Finding the share of Ti replaced by Zr at which TiO2 (I4_1/amd) reaches a target lattice parameter c

At which share of Ti replaced by Zr does the lattice parameter c of TiO2 (I4_1/amd) reach 10.146 Å, within 0.060 Å? This question is answered by calculations with PET-OMAD-S in UPET. Runs are available at 0, 25, 50, 75 and 100 % and at no other settings.

We begin at 25 % and obtain 9.896 Å. The value is below the target, and one run alone does not indicate the direction of change. A second run at 0 % gives 9.557 Å. A linear estimate from the last two runs places the target near 43 %. We therefore run at 50 %, the closest setting available, and obtain 10.148 Å. The target of 10.146 Å is reached at 50 %, with 10.148 Å, after three runs in total.